This memo reports a search among 10 crystals that contain sulfur for one with a band gap of 5.7 eV, to within 0.1 eV. Candidates are calculated one after another with QSGW using VASP 6.6.1. Before these calculations, all structures were relaxed using r2SCAN.

Each candidate's mean atomic mass is available beforehand, as listed here.

| candidate | mean atomic mass (u) |
|---|---|
| LiInS2 (I-42d) | 46.47 |
| SiS2 (I-42d) | 30.74 |
| CaCu2SiSeS3 (Cm) | 46.30 |
| CdS (zinc blende) | 72.23 |
| LiGaSeS (I2_12_12_1) | 46.92 |
| Mg2SeS (P-4m2) | 39.91 |
| LiGaS2 (I-42d) | 35.20 |
| LiYS2 (I-42d) | 39.99 |
| LiAlS2 (I-42d) | 24.51 |
| Ca2SeS (P-4m2) | 47.80 |

Among crystals that contain sulfur, a higher mean atomic mass has mostly gone with a smaller band gap in earlier results, and the search uses this as a guide.

1. Starting with CdS gives a band gap of 2.6 eV.
2. Too low. Moving to a lower mean atomic mass, the next candidate is SiS2 (30.74 u), which gives 5.0 eV.
3. That is too low, so a crystal with a lower mean atomic mass is next: LiAlS2, with a mean atomic mass of 24.51 u. It gives 5.7 eV.

The crystal meets the requirement, so no further candidates are checked. Total: three runs.